Using r2SCAN+rVV10 in VASP 6.6.1, candidates from 9 crystals of the CdI2 type that contain tellurium are calculated one after the other until one has a Fermi velocity within 0.1 ×10⁵ m/s of 4.7 ×10⁵ m/s. Before these calculations, all crystal structures had been relaxed with PBE+D3(BJ). For guidance, the table gives the known mean atomic mass of every candidate.

| candidate | mean atomic mass (u) |
|---|---|
| TaTe2 | 145.38 |
| TiTe2 | 101.02 |
| PtTe2 | 150.09 |
| HfTe2 | 144.56 |
| RhTe2 | 119.37 |
| IrTe2 | 149.14 |
| ZrTe2 | 115.47 |
| NiTe2 | 104.63 |
| VTe2 | 102.05 |

Guiding the choice: in earlier results for crystals of the CdI2 type that contain tellurium, those with a higher mean atomic mass mostly had a higher Fermi velocity.

First candidate: RhTe2, with a Fermi velocity of 7.0 ×10⁵ m/s. The result lies above the target, so the search moves to a lower mean atomic mass. TiTe2, at 101.02 u, gives 4.7 ×10⁵ m/s. Close enough to 4.7 ×10⁵ m/s. This crystal is the one, found after two runs.